At which pressure does the band gap of KYS2 (R-3m) reach 2.101 eV, within 0.010 eV? We answer this with PBE calculations in FLEUR MaX-R8.1. Before these calculations, all structures had been relaxed with PBEsol. The available settings are 0, 2, 4 and 6 GPa. No other settings can be run.

First run: 0 GPa, giving 2.279 eV.

The starting setting was at the edge of the range, and its value is too high. So the search can only move one way. Next is 4 GPa, with a result of 2.103 eV. This value is within the tolerance of the target. The search took two runs in total.